Worked problem: a target longitudinal speed of sound among crystals of four elements

Question: which of the 15 crystals of four elements reaches a longitudinal speed of sound of 4.2 km/s, within 0.2 km/s? It is answered by calculating one candidate at a time with PBEsol in VASP 6.6.1. Given data: the mean nearest-neighbour distance of every candidate, taken from earlier calculations.

| candidate | structure | mean nearest-neighbour distance (Å) |
|---|---|---|
| BaSr3Br2N2 | Pm | 2.77 |
| Al2GaInO6 | R3 | 1.92 |
| ZnCdC2N4 | P-3m1 | 1.49 |
| NaSbTeSe | R3m | 2.95 |
| NaAsTeSe | R3m | 2.82 |
| Hf2NbC2N | I4mm | 2.24 |
| TiSiN2O | Cc | 1.71 |
| ZrHfSi2S2 | Imma | 2.58 |
| CaGaSnH | P3m1 | 2.14 |
| Li2ScInO4 | I-4m2 | 2.13 |
| Y2ScInN4 | P2/m | 2.33 |
| AlInCu2O4 | R-3m | 1.89 |
| Lu2GaInO6 | R3 | 2.06 |
| ZrNb3Al2C2 | P3m1 | 2.36 |
| Ba2Mg4SbAs3 | Cm | 2.83 |

Since earlier results for crystals of four elements mostly pair a larger mean nearest-neighbour distance with a lower longitudinal speed of sound, this trend directs the search.

For Li2ScInO4, the first candidate, the calculation gives 6.4 km/s. Too high. Next is BaSr3Br2N2, chosen for its larger mean nearest-neighbour distance of 2.77 Å, and it gives 4.1 km/s. Here the crystal meets the target of 4.2 km/s, and no further candidates need checking.